The question is which share of P replaced by Sb gives InP (zinc blende) a longitudinal speed of sound of 4.5 km/s, allowing a deviation of 0.1 km/s. I answer it with VASP 6.6.1, at the r2SCAN level. Only the settings 0, 25, 50, 75 and 100 % are open to calculation.

The run at 75 % comes first and gives 3.8 km/s. This lies too low, but from one point I cannot tell which way the setting should move. A second run at 25 % gives 4.5 km/s. This result lies close enough to 4.5 km/s, and the search ends after two runs.